The aim here is to find the pressure at which the electronic permittivity of GaAl3N4 (P-43m) comes to 4.797, within 0.008. Each step is a PBEsol calculation run in Quantum ESPRESSO. Since calculations could be done at 0, 4, 8, 12 and 16 GPa only, the question must be answered among these values.

The search opens with a run at 0 GPa, which gives 4.922. Too high at the outermost setting: the remaining candidates all lie on one side. Moving to 8 GPa, we obtain 4.834.

A straight line through the last two runs reaches the target at about 11.4 GPa. The nearest available setting is 12 GPa, which gives 4.799. This lies within the tolerance, so 4.797 counts as reached after three runs in total.